Tuning the minimum optical phonon frequency of TiNbRu2 (Heusler) by pressure

I need the pressure at which TiNbRu2 (Heusler) has a minimum optical phonon frequency of 187.6 cm⁻¹, with a tolerance of 1.0 cm⁻¹. To find it I ran PBEsol calculations in VASP at several settings. Runs are available only at 0, 5, 10 and 15 GPa.

At 0 GPa the result is 178.5 cm⁻¹. I began at one end of the available settings. The value was too low, so the only settings left to try were on one side, and I continued with 10 GPa. It gave 195.6 cm⁻¹.

A straight line through the last two runs reaches the target at about 5.3 GPa. The nearest available setting is 5 GPa, which gives 187.4 cm⁻¹. 5 GPa meets the target with 187.4 cm⁻¹, so the search ends after three runs.